### Control of the density of Au (fcc) through the share of Au replaced by Pd

This section finds the share of Au replaced by Pd that gives Au (fcc) a density of 18.7 g/cm³, within 0.3 g/cm³. All runs used r2SCAN as implemented in the unnamed plane-wave code. Only 0, 25, 50, 75 and 100 % are available as settings for the runs.

Starting at 25 %, we obtain 17.2 g/cm³. The value is too low, and one run does not show which way to go. A run at 50 % gives 15.6 g/cm³.

From a straight line through the last two results, the target lies at about 2 %. At 0 %, the closest setting, the value is 18.7 g/cm³. This lies within the tolerance, which ends the search after three runs.